Formation energy across crystals that contain molybdenum: looking for a match

Question for this entry: which of the 13 crystals that contain molybdenum reaches a formation energy of -1.65 eV/atom (within 0.07 eV/atom)? Each candidate gets its own PBE calculation in VASP. I collected the mean nearest-neighbour distance of the candidates from earlier calculations:

```
candidate    structure  mean nearest-neighbour distance (Å)
Ta2Nb2MoC5        R-3m                               2.2236
MoN            WC type                               2.1875
Ta4Co2WMo       P4/nmm                               2.7376
CrMoO6            Pmm2                               1.7291
TiCo6Mo         P4/mmm                               2.5145
MoN           wurtzite                               1.9811
Nb2MoSi4Ge2         Cm                               2.6727
CaMoGeO6          P312                               1.9774
TaNb3Mo2C3        P3m1                               2.1607
Mo6SnS8            R-3                               2.4396
TiMoGe             R3m                               2.5859
W3Mo2N5          P-6m2                               2.1817
MoTe2Se9          Cmmm                               2.5449
```

From what I have seen before for crystals that contain molybdenum, the mean nearest-neighbour distance and the formation energy tend to rise together. I pick candidates on that basis.

The first candidate is MoTe2Se9, and its formation energy comes out as 0.38 eV/atom. That is too high, so next is a crystal with a smaller mean nearest-neighbour distance: CrMoO6, at 1.7291 Å. It gives -1.69 eV/atom. That matches -1.65 eV/atom within tolerance, so I have my crystal.